Problem: find a crystal among 13 crystals that contain tungsten with a volume per atom of 22.075 Å³, within 0.400 Å³. Method: calculate the volume per atom with r2SCAN+rVV10 in the unnamed plane-wave code, candidate by candidate.

We already know the mean atomic mass of each candidate. The values are these:

```
candidate  structure  mean atomic mass (u)
W3MoS8         P-6m2                  75.3
MnWO4           P2/c                  50.5
ZrWO5           Amm2                  50.7
NbW3Se8        P-6m2                 106.3
W2TeSe3         P3m1                 122.0
WMo3Se8        P-6m2                  92.0
HfWO5             Pm                  63.2
W4SeS7          P3m1                  86.6
MgMnW2O8          P2                  47.9
WMoO6         Pmc2_1                  47.0
WMoO6         P2_1/m                  47.0
CaWPb2O6        I4/m                  73.4
Ni4W            I4/m                  83.7
```

In crystals that contain tungsten, as earlier results show, the volume per atom is mostly larger where the mean atomic mass is higher. This points to which candidate to take.

We begin with HfWO5. Its volume per atom comes out as 13.353 Å³. Too low. A higher mean atomic mass should help, so the next candidate is W2TeSe3, with a mean atomic mass of 122.0 u. It gives 21.814 Å³. The search is therefore complete after two runs, and this crystal is the answer.